Our task is to find the biaxial strain in the (001) plane that brings the density of ZrTi6N7 (C2/m) to 5.764 g/cm³, within 0.010 g/cm³. Each trial is a calculation with PBEsol, run in VASP. The available settings are limited to -1.5, -0.75, 0, +0.75 and +1.5 %. Other settings cannot be computed.

At 0 %, the starting point, the value comes out as 5.832 g/cm³. Here the result is too high. Since stretching a crystal usually lowers its density, we can tell where to look rather than guess. The next run uses +0.75 %, and it yields 5.769 g/cm³. This meets the target of 5.764 g/cm³ within the tolerance. The search took two runs.